A search of crystals of two elements for a given bulk modulus

The question to be answered is which of 13 crystals of two elements has a bulk modulus of 169.0 GPa, within 6.0 GPa. The bulk modulus is calculated for one candidate at a time with MACE-MPA-0 in MACE. The volume per atom of each candidate is known from earlier calculations and is listed in the table below.

| candidate | volume per atom (Å³) |
|---|---|
| CaIn3 (Cu3Au type) | 26.455 |
| SiC (Imm2) | 11.411 |
| Ti3Au (Cu3Au type) | 16.824 |
| Co3Pd (Imm2) | 12.185 |
| GeSe (rock salt) | 22.690 |
| AgPd3 (Cu3Au type) | 15.985 |
| GaAs (zinc blende) | 23.628 |
| ThPd3 (P6_3/mmc) | 18.706 |
| In3Rh2 (P-3m1) | 19.924 |
| BaSr3 (Fm-3m) | 56.242 |
| ZrW (Cmmm) | 18.763 |
| LuHg (CsCl type) | 24.248 |
| GePb (zinc blende) | 32.149 |

Earlier results for crystals of two elements show that those with a larger volume per atom mostly have a lower bulk modulus. This is used to guide the choice of the next candidate.

The first candidate chosen is GePb. Its bulk modulus is calculated as 29.8 GPa.

Since the result falls short of the target, the next candidate should have a smaller volume per atom. SiC is chosen (11.411 Å³), and 173.0 GPa is obtained.

The search is concluded here, as this crystal gives the required value.